### Number of layers required for a chosen ionisation energy in MoSe2 (P6_3/mmc)

At what number of layers does the ionisation energy of MoSe2 (P6_3/mmc) reach 5.44 eV, within 0.02 eV? We answer this with HSE06@PBE calculations in GPAW. The geometries used here come from an earlier relaxation with PBE+D3(BJ). We can carry out calculations at 1, 2, 3 and 4 layers, and at no other settings.

We started at 3 layers, which gives 5.10 eV. The value lies below the target, so a second point at 4 layers was calculated to fix the direction. It gives 5.06 eV.

The result moved away from the target, so the next run is at 2 layers, in the opposite direction, giving 5.22 eV. That step went the right way but not far enough, so we moved on to 1 layer, which gives 5.44 eV. Close enough to 5.44 eV, so the search is complete.